The goal is the share of Al replaced by In at which AlP (NiAs type) has a lattice parameter c of 5.98 Å, to within 0.04 Å. Runs use PET-OMat-S in UPET. Only the settings 0, 12.5, 62.5, 75 and 100 % are available for runs.

The first run, at 100 %, gives 6.64 Å.

62.5 % is tried next and gives 6.51 Å. It was the only direction left, because the first run used an extreme setting and its value was too high.

Not far enough yet. Going further, to 12.5 %, gives 5.99 Å.

With this result inside the tolerance, the search is complete.

The runs discussed on this page are summarised in the table below, in the order they were made.

```
share replaced (%)	c (Å)
100	6.64
62.5	6.51
12.5	5.99
```